# Screening crystals that contain aluminium by net spin moment per atom

The question is which of 12 crystals that contain aluminium has a net spin moment per atom of 0.321 μB, within 0.009 μB. The net spin moment per atom is calculated with TPSS in VASP, one candidate at a time. Before these calculations, each structure was relaxed with PBE.

The table below lists the density of states near the Fermi level for each candidate, taken from earlier calculations.

```
candidate	structure	DOS within 0.2 eV of the Fermi level (states/eV per atom)
Al5Co4Ni	P4/m	0.5
La2AlRuO6	P4/mmm	0.2
AlCo6Mo	P4/mmm	1.2
TiAlSb2	P-4m2	0.8
TiAlP2	P-4m2	0.7
La2AlFeO6	Fm-3m	0.7
Al3Co2Ni	P-3m1	0.3
RbAlCuN2	P-4m2	0.3
Y2AlFeO6	Fm-3m	0.4
AlCdCoRu	P4mm	1.0
Sc2AlFeO6	Fm-3m	0.3
TiAlAs2	P-4m2	0.7
```

For crystals that contain aluminium, earlier calculations indicate that where the density of states near the Fermi level is higher, the net spin moment per atom is mostly larger as well. This trend steers the search. The calculation for Sc2AlFeO6, the first candidate, yields a net spin moment per atom of 0.100 μB. Since the result lies below the target, the next candidate should have a higher density of states near the Fermi level. The crystal TiAlSb2, with 0.8 states/eV per atom, gives 0.249 μB. A linear estimate through the previous two points places the target at a density of states near the Fermi level near 1.0 states/eV per atom. Of the untried candidates, AlCdCoRu with 1.0 states/eV per atom lies closest and comes out at 0.319 μB. The result lies within the allowed deviation from the target, and this crystal ends the search.